Adjusting the strain along [001] under uniaxial stress to reach a set mean nearest-neighbour distance in B4AsP3 (I-42m)

We sought the strain along [001] under uniaxial stress at which the mean nearest-neighbour distance of B4AsP3 (I-42m) reaches 1.9727 Å to within 0.0006 Å, using PET-OMat-S calculations in UPET. Runs are available at -3, -2, -1 and 0 % and at no other settings.

The first run was performed at 0 % and gave 1.9806 Å. The current result was too high, and given that stretching a crystal usually moves its atoms apart, the appropriate next setting was -1 %. This run returned 1.9765 Å. A straight line through the last two points reaches the target at about -1.9 %. The nearest available setting is -2 %, which gave 1.9724 Å. With this value inside the tolerance, the search was concluded.